The question here is which share of Te replaced by Se sets the formation energy of WMoTe4 (single layer) to -0.4916 eV/atom, within 0.0100 eV/atom, and we answer it with PBEsol calculations in the unnamed plane-wave code. Calculations are possible at 0, 25, 50, 75 and 100 % and at no intermediate or further settings.

A first calculation at 100 % gives -0.5333 eV/atom. A first result below the target at the outermost setting leaves only one direction open. The search therefore turns to 75 % and finds -0.4628 eV/atom. The search ends without a match. Between 75 % and 100 % the results pass -0.4916 eV/atom, but neither is close enough. The best of them is 75 %, which gives -0.4628 eV/atom. Interpolating linearly between the two results gives roughly 85 % for the target.